I am searching 9 crystals that contain lanthanum for a mean nearest-neighbour distance of 2.18 Å, within 0.04 Å, calculating one candidate at a time with MACE-MPA-0+D3(BJ) in MACE.

Known beforehand for all candidates: the mean atomic mass, as follows.

| candidate | structure | mean atomic mass (u) |
|---|---|---|
| NaLaSn2O6 | Fm-3m | 50 |
| LaNbSi2O8 | I-4m2 | 35 |
| La4ScIn3O12 | P-1 | 57 |
| La2ZnSiO6 | P4/mmm | 47 |
| La2ScAlO6 | I4/m | 45 |
| La2CrFeO6 | R-3 | 48 |
| K2LaAlTe4 | C2/m | 94 |
| LaYGeI2 | R3m | 111 |
| LaAlTe3 | P3m1 | 110 |

Earlier results for crystals that contain lanthanum show that those with a higher mean atomic mass mostly have a larger mean nearest-neighbour distance. I use this to choose the next candidate. I started with LaNbSi2O8 and got 1.75 Å. The result is below the target, so I picked La4ScIn3O12, with a higher mean atomic mass of 57 u. Result: 2.19 Å. That matches 2.18 Å within tolerance, so I have my crystal.